## A search of crystals of four elements for a given band gap

Task: find which of 14 crystals of four elements has a band gap of 3.7 eV, within 0.1 eV. Band gap is calculated one candidate at a time with r2SCAN in GPAW 26.7.0.

Known mean atomic mass for all candidates is listed below.

```
candidate            mean atomic mass (u)
YAlIn2N4 (Ama2)                      50.2
NaPb2BiO6 (P4mm)                     74.2
Y3BiSe2O4 (Amm2)                     69.8
Sc2AlIn2N5 (C2/m)                    41.7
Ti3Co3Si2Sn (P-62m)                  55.0
ZnCdSi2O6 (R3)                       33.0
VMoSi2Ge2 (Aem2)                     58.1
Mg2ZnCdS4 (Cm)                       44.3
TaNb3C2N2 (Pm)                       64.0
MgZnCd4S6 (P3m1)                     61.0
LaScAg2O4 (P2/m)                     58.0
Cs2AgAuCl6 (I4/mmm)                  78.3
Ta3NbAl4O16 (Immm)                   41.7
BaSrTi2O6 (Cm)                       41.7
```

In earlier results for crystals of four elements, the mean atomic mass and the band gap mostly move in opposite directions. A candidate with a higher mean atomic mass is therefore expected to have a smaller band gap. The first candidate is YAlIn2N4, with a band gap of 1.0 eV. To raise the value, ZnCdSi2O6 (mean atomic mass 33.0 u, so lower) is tried: 3.7 eV. The result lies within the tolerance, so the search stops at this crystal.